The target is a phonon-limited electron mobility at 300 K in the strained plane of 937 cm²/(V s) for InAlN2 (R3m), within 30 cm²/(V s). The setting to vary is biaxial strain in the (0001) plane. Each run uses PBEsol in Quantum ESPRESSO 7.5. For the mobility, the bands were fitted to HSE06 in VASP, and the electron–phonon couplings come from a GGA in Quantum ESPRESSO. The settings at which a calculation may be performed are restricted to -3, -1.5, 0, +1.5 and +3 %.

The first result is 1131 cm²/(V s). It comes from the run at 0 %.
This is too high. One run does not show which way to go. So the second run is at -1.5 %. It gives 932 cm²/(V s).
The target is 937 cm²/(V s), and this is within the tolerance. We stop here.